Finding the shear strain between [001] and [100] that gives WMoN2 (Pmm2) a chosen Fermi velocity

Here we look for the shear strain between [001] and [100] at which the Fermi velocity of WMoN2 (Pmm2) equals 5.42 ×10⁵ m/s, within 0.01 ×10⁵ m/s, based on r2SCAN calculations in VASP. Before these calculations, all structures had been relaxed with PBEsol. Runs are available only at the following settings: 0, +1.5, +3 and +4.5 %.

Starting at 0 %, the calculation gives 5.56 ×10⁵ m/s. Since the first value, taken at one end of the available settings, was too high, the remaining candidates all lie on a single side. Next comes +3 %, and it gives 5.50 ×10⁵ m/s. Going the same way a bit further, the run at +4.5 % gives 5.42 ×10⁵ m/s. This meets the target: +4.5 %, with 5.42 ×10⁵ m/s.

The following table gathers every run described so far, listed in the order they were done.

| strain (%) | mean Fermi velocity (×10⁵ m/s) |
|---|---|
| 0 | 5.56 |
| 3 | 5.50 |
| 4.5 | 5.42 |